## Bulk modulus across crystals of space group I-4m2 that contain phosphorus: searching for a target value

We have 9 crystals of space group I-4m2 that contain phosphorus and want the one whose bulk modulus is 71.83 GPa, give or take 0.70 GPa. Each candidate is calculated separately with PET-OMAD-S in UPET. For each candidate, the formation energy is known from earlier work. The table lists them.

```
candidate  formation energy (eV/atom)
GaIn2P3                         -0.25
Al3As2P                         -0.47
AlIn2P3                         -0.31
Al2InSbP2                       -0.26
In2BBi2P                         0.32
Al2BAsP2                        -0.24
Ga3As2P                         -0.34
In3As2P                         -0.20
AlIn2Bi2P                        0.03
```

What helps in picking candidates is that, for crystals of space group I-4m2 that contain phosphorus, earlier results mostly pair a higher formation energy with a lower bulk modulus. For Al2InSbP2, the first one tried, the bulk modulus is 64.99 GPa. To bring the value up, the next candidate needs a lower formation energy. That is Ga3As2P, with -0.34 eV/atom, which gives 68.40 GPa. A straight line through the last two results puts the target at a formation energy of about -0.42 eV/atom. Of the remaining candidates, Al3As2P comes nearest (-0.47 eV/atom), and it gives 72.05 GPa. So this crystal is the one, found after three runs.